## A target ionisation energy and where to find it among films with (100) faces that contain fluorine

We want a crystal with an ionisation energy of 7.7 eV, give or take 0.2 eV, from a set of 12 films with (100) faces that contain fluorine. Each candidate gets its own PBEsol calculation in VASP. We have the mean nearest-neighbour distance for all candidates from earlier calculations. They are listed here.

| candidate | crystal structure | film | mean nearest-neighbour distance (Å) |
|---|---|---|---|
| Li2AgF6(100) | P4_2/mnm | 9.5 Å | 1.891 |
| LiSbBr2F2(100) | Pmn2_1 | 5.9 Å | 2.171 |
| BaZnAsF(100) | P4/nmm | 6.3 Å | 2.488 |
| MgF2(100) | rutile | 11.6 Å | 1.957 |
| SnPbOF2(100) | Pmmn | 11.9 Å | 2.240 |
| Cd2HgF6(100) | Immm | 3.8 Å | 2.262 |
| CsScF4(100) | I-4m2 | 12.2 Å | 2.095 |
| NaBF4(100) | Cmcm | 3.4 Å | 1.556 |
| MgCdF4(100) | Cmmm | 13.9 Å | 2.028 |
| BaCdSbF(100) | P4/nmm | 9.1 Å | 2.682 |
| BaCdAsF(100) | P4/nmm | 6.6 Å | 2.588 |
| SrZnAsF(100) | P4/nmm | 4.1 Å | 2.409 |

In earlier results for films with (100) faces that contain fluorine, the ionisation energy was mostly lower where the mean nearest-neighbour distance was larger. This helps decide which candidate to try.

1. For LiSbBr2F2(100), the first candidate, the calculation gives 6.0 eV.
2. The last result sits below the target. Next comes MgF2(100), with its smaller mean nearest-neighbour distance of 1.957 Å, and it gives 9.5 eV.
3. By a linear estimate, the target needs a mean nearest-neighbour distance of about 2.067 Å. Among the remaining crystals, CsScF4(100) is closest at 2.095 Å. Its result is 7.8 eV.

This is the one. No further candidates are needed.